### Adjusting the volume per atom of Ti3Al2Mo3C4 (P-3m1) by pressure

At which pressure does Ti3Al2Mo3C4 (P-3m1) have a volume per atom of 11.85 Å³, within 0.04 Å³? Calculations with PET-OMat-S in UPET provide the answer. It is worth keeping in mind that the runs are limited to a fixed set of settings, namely 0, 4, 8 and 12 GPa.

The first run, at 0 GPa, gives 12.56 Å³. Our current result is too high. We know from physics that pressure lowers the volume per atom. This points to 4 GPa as the next setting, and the calculation gives 12.30 Å³. Drawing a straight line through the last two results, we expect the target near 10.9 GPa. We run the closest available setting, 12 GPa, and obtain 11.85 Å³. This agrees with the target within the tolerance, which concludes the search.

For reference, the runs described in this section are gathered below, listed in the order in which they were performed.

| pressure (GPa) | volume per atom (Å³) |
|---|---|
| 0 | 12.56 |
| 4 | 12.30 |
| 12 | 11.85 |